The band gap of NaLuO2 (I4_1/amd) was to be brought to 6.70 eV, within 0.01 eV, by choice of the biaxial strain in the (001) plane. The runs used mBJ in VASP. Relaxation of the structures had been done with PBE, ahead of the calculations listed here. No runs were possible between or beyond the listed settings, which were 0, +0.75, +1.5 and +2.25 %.

The search began at 0 %, which gave 6.95 eV. After the first run at an extreme setting gave a value that was too high, the search was limited to settings on one side. The result for +1.5 % was 6.80 eV. From the last two runs, a linear estimate pointed to about +2.50 %. At +2.25 %, the nearest setting available, the result was 6.71 eV. The result fell within the tolerance, and no further runs were needed.